# The strain along [11-20] under uniaxial stress at which AlCuS2 (P6_3/mmc) reaches a target electronic permittivity

Which strain along [11-20] under uniaxial stress yields an electronic permittivity of 6.23 (within 0.01) for AlCuS2 (P6_3/mmc)? We answer with r2SCAN calculations in the unnamed plane-wave code. Runs are possible at -1.2, 0, +1.2 and +2.4 %, and at no other setting.

We begin with 0 %. The result is 6.27.

The value is too high. A single run cannot show the direction, so a second run at +2.4 % follows and gives 6.20.

Through the last two results, a straight line hits the target near +1.4 %. At +1.2 %, the nearest setting we can use, we get 6.23.

The result meets the target 6.23 within the tolerance, and we stop here after three runs.